We are looking for an effective electron mass of 0.49 mₑ, within 0.02 mₑ, among 11 crystals that contain zirconium. The effective electron mass is calculated for one crystal at a time, with r2SCAN in the unnamed plane-wave code. The structures used here were relaxed beforehand with PBE.

For each candidate, the band gap is known from earlier calculations and is shown in the table.

| candidate | band gap (eV) |
|---|---|
| Sr2ZrSnO6 (P4/mmm) | 3.060 |
| Zr3Hf3N8 (Imm2) | 1.122 |
| Ba2ZrSnO6 (P4/mmm) | 2.665 |
| ZrSi4GeN8 (Pm) | 3.137 |
| ZrWO5 (I4mm) | 1.802 |
| ZrHfTi2O8 (C222) | 2.573 |
| Zr2HfSiO8 (Amm2) | 4.089 |
| Zr2HfGeS8 (Pmm2) | 0.422 |
| Zr2HfSiO8 (Cmmm) | 3.019 |
| Sr2ZrHfO6 (P4/mmm) | 3.986 |
| ZrHf3O8 (P1) | 4.377 |

Among crystals that contain zirconium, a larger band gap has mostly gone with a larger effective electron mass in earlier results, which tells us where to look.

We start with Zr2HfSiO8 (Amm2), which gives 0.83 mₑ.

That's above the target. Next is Zr2HfSiO8 (Cmmm), whose band gap is smaller at 3.019 eV, and it gives 0.83 mₑ.

Since the result exceeds the target, the next candidate has a smaller band gap. This is ZrWO5 (1.802 eV), which gives 0.48 mₑ.

That matches the target of 0.49 mₑ, so the search ends with this crystal.